We are looking among 8 crystals of space group P3m1 that contain carbon for one with an effective hole mass of 0.38 mₑ, give or take 0.02 mₑ. Candidates are calculated one by one with PBE in GPAW 26.7.0. The crystal structures had been relaxed beforehand with PBEsol.

The minimum direct gap for each candidate is already known from earlier calculations:

```
candidate  minimum direct gap (eV)
TiSi2C3                        1.2
TiSi4C5                        1.6
HfSi3C4                        0.9
ZrSi3C4                        0.5
Si4SnC5                        2.2
SiSnC2                         2.0
TiSi3C4                        1.1
SnC                            0.9
```

Earlier work on crystals of space group P3m1 that contain carbon gives a useful rule of thumb: larger minimum direct gap, mostly larger effective hole mass. That is what steers the next pick. Starting with TiSi3C4, we get an effective hole mass of 0.62 mₑ. Above target, so on to ZrSi3C4, where the minimum direct gap is smaller (0.5 eV). It gives 0.22 mₑ. Too low. Next is HfSi3C4, whose minimum direct gap is larger at 0.9 eV, and it gives 0.39 mₑ. This crystal fits the requirement, which wraps up the search after three runs.